The aim was to find which of 15 crystals of space group P4/mmm has a formation energy of -2.055 eV/atom, within 0.100 eV/atom. Candidates were calculated one after another using r2SCAN in VASP. Previous calculations give the mean nearest-neighbour distance of all candidates. They are summarised in the table that follows.

```
candidate   mean nearest-neighbour distance (Å)
BaMg2Pb                                   3.339
LaTiSeO2                                  2.286
MnFe2NiPt2                                2.599
ZrHfSn2O6                                 2.227
Al6CoNi4Pt                                2.490
CaHfAl2O6                                 1.959
BaHf2PbO6                                 2.242
KNaCl2                                    3.000
In2Ag3Sn                                  3.051
ZrTi2Ge3O9                                2.085
SnPbSe2                                   3.045
GaHgRe2                                   2.664
Ca2ScVO6                                  2.048
TaNbRu6                                   2.738
AuHg2                                     2.907
```

Among crystals of space group P4/mmm, a larger mean nearest-neighbour distance mostly goes with a higher formation energy, according to earlier results. We use this to guide the search. For the first candidate, In2Ag3Sn, the formation energy came out as 0.062 eV/atom. To lower the result, the next candidate needed a smaller mean nearest-neighbour distance. Al6CoNi4Pt, with 2.490 Å, gave -0.720 eV/atom. Since the value was above the target, we chose a crystal with a smaller mean nearest-neighbour distance. The choice was ZrTi2Ge3O9, at 2.085 Å, which gave -2.141 eV/atom. It is therefore the crystal that was looked for. The search required three runs.